Pt4Si3Ge (Pm): control of the density by variation of the biaxial strain in the (001) plane

Runs at different values of the biaxial strain in the (001) plane were performed with PET-OMAD-S in UPET in order to bring the density of Pt4Si3Ge (Pm) to 12.72 g/cm³, within 0.01 g/cm³. The settings accessible to the calculations are restricted to -1, -0.5, 0, +0.5 and +1 %.

A first run at -0.5 % gives 12.87 g/cm³. Because stretching a crystal usually lowers its density, and the current value is too high, the search was moved to 0 %. There, 12.81 g/cm³ was obtained. Although the last step was in the correct direction, it was too small. A run at +0.5 %, further along, yields 12.74 g/cm³. The target has not yet been reached in the direction taken, and the search is continued at +1 %, where 12.68 g/cm³ is obtained. The target of 12.72 g/cm³ lies between the results for +0.5 % and +1 %, which are neighbouring settings, but neither result is within the tolerance. The closest is +0.5 %, with 12.74 g/cm³. Linear interpolation between the two results reaches the target at about +0.67 %.